My question here is simple: what pressure brings the volume per atom of In3Cu2 (C2/m) to 18.5 Å³, give or take 0.1 Å³? To find out, I ran r2SCAN calculations in the unnamed code. I could only run the calculations at 0, 2.5, 5 and 7.5 GPa, so the answer has to come from those settings.

I started at 0 GPa and got 19.4 Å³. So far the value was too high. It is well established that pressure lowers the volume per atom, so the next setting to try was 2.5 GPa, and it gave 18.7 Å³. Still not there, although the trend is right. A step further, to 5 GPa, gives 18.2 Å³. Neither 2.5 GPa nor 5 GPa comes close enough, even though these neighbouring settings bracket the target of 18.5 Å³. Of the two, 2.5 GPa gets nearer, with 18.7 Å³. Drawing a straight line between their results, I estimate the target would be reached at about 3.5 GPa.

I have gathered all of these runs in the table that follows, listed in the order I ran them.

\begin{tabular}{lr}
\hline
pressure (GPa) & volume per atom (Å³) \\
\hline
0 & 19.4 \\
2.5 & 18.7 \\
5 & 18.2 \\
\hline
\end{tabular}